The task is to find which of 12 crystals that contain aluminium has a minimum direct gap of 1.48 eV, within 0.20 eV. The minimum direct gap is calculated one candidate at a time with HSEsol in the unnamed plane-wave code. The structures were not relaxed with the same method. That step had been done with PBE beforehand. For each candidate, the mean atomic mass is already known, as listed below.

```
candidate             structure  mean atomic mass (u)
LuYAl2O6                  I-42m                  41.4
Sc3AlN4                  I4/mmm                  27.2
LaAlO3         cubic perovskite                  42.8
InAlN2                       Cm                  42.5
YAlN2                      C2/m                  36.0
AlGa2In3As3P3              P31m                  69.0
LaLuAl2O6                 I-42m                  46.4
K2NaAlAs2                  Ibam                  46.3
AlGa4As5                  I-4m2                  68.0
ScAlO3                     R-3c                  24.0
AlGa2In3P6                   Cm                  58.1
La2YAlO6                 P4/mmm                  49.0
```

Earlier results for crystals that contain aluminium show that those with a higher mean atomic mass mostly have a smaller minimum direct gap. That gives a sensible way to choose which candidate to try.

For the first run I took ScAlO3, and the result is 5.69 eV. The value is too high. Going to a higher mean atomic mass leads to AlGa2In3P6 at 58.1 u, which gives 1.54 eV. That is close enough to 1.48 eV, so the search stops with this crystal.